### Which strain along [0001] under uniaxial stress brings the mean nearest-neighbour distance of Y2Zn17 (R-3m) to a set value

We look for the strain along [0001] under uniaxial stress that brings the mean nearest-neighbour distance of Y2Zn17 (R-3m) to 2.650 Å, allowing a deviation of 0.003 Å. The runs are PET-OMat-S calculations carried out in UPET. Here the available settings are -1.2, 0, +1.2 and +2.4 %, and results exist for no others.

The first run, at 0 %, gives 2.632 Å. The result up to now is too low. It is known that stretching a crystal usually moves its atoms apart, so the setting should be changed in that sense, and we therefore try +2.4 %, obtaining 2.658 Å. A straight line through the last two runs reaches the target at about +1.7 %. The nearest available setting is +1.2 %, which gives 2.645 Å. The search therefore stops without success. The results for +1.2 % and +2.4 %, two neighbouring settings, enclose 2.650 Å, but neither is within the tolerance. We report +1.2 % as the closest, with 2.645 Å, and note that a straight line between the two results reaches the target at about +1.7 %.